Among 12 crystals of space group P4/mmm, one with a density of 10.7 g/cm³, within 0.2 g/cm³, is sought. Calculations use revPBE in SIESTA, one candidate per run. Mean atomic mass is already known for each candidate:

```json
[
  {"candidate": "Nb3W", "mean atomic mass (u)": 115.64},
  {"candidate": "K2TaNbO6", "mean atomic mass (u)": 44.80},
  {"candidate": "SrCaTi2O6", "mean atomic mass (u)": 31.94},
  {"candidate": "Ba2ZrSnO6", "mean atomic mass (u)": 58.06},
  {"candidate": "MoSeO2", "mean atomic mass (u)": 51.73},
  {"candidate": "NbSF2", "mean atomic mass (u)": 40.74},
  {"candidate": "InCu6Sn", "mean atomic mass (u)": 76.85},
  {"candidate": "Na2TaNbO6", "mean atomic mass (u)": 41.58},
  {"candidate": "BaCaTi2O6", "mean atomic mass (u)": 36.91},
  {"candidate": "Sr2ZrNbO6", "mean atomic mass (u)": 45.54},
  {"candidate": "Sr2MnCoO5", "mean atomic mass (u)": 41.01},
  {"candidate": "Sr2ZrTiO6", "mean atomic mass (u)": 41.03}
]
```

Earlier results for crystals of space group P4/mmm show that those with a higher mean atomic mass mostly have a higher density. This guides the choice of the next candidate.

The first candidate is InCu6Sn, with a density of 8.4 g/cm³.

The value is too low. Nb3W, whose mean atomic mass is higher at 115.64 u, gives 10.8 g/cm³.

The result lies within the tolerance, so the search stops at this crystal.